Determination of the thickness of a film with (100) faces that yields a prescribed mean nearest-neighbour distance in TaMoC2 (Imm2)

The aim is a mean nearest-neighbour distance of 2.0644 Å for TaMoC2 (Imm2), with a tolerance of 0.0020 Å. The required thickness of a film with (100) faces is located by a series of PET-OMAD-S calculations in UPET. The settings considered here are restricted to 4.4, 5.9, 7.4 and 8.8 Å.

The first run, at 5.9 Å, yields 2.0779 Å. The value is too high. To determine which way the setting should be changed, a further run is performed at 4.4 Å, which gives 2.0649 Å. With this value, the target of 2.0644 Å is met within the tolerance, so the search was ended after two runs.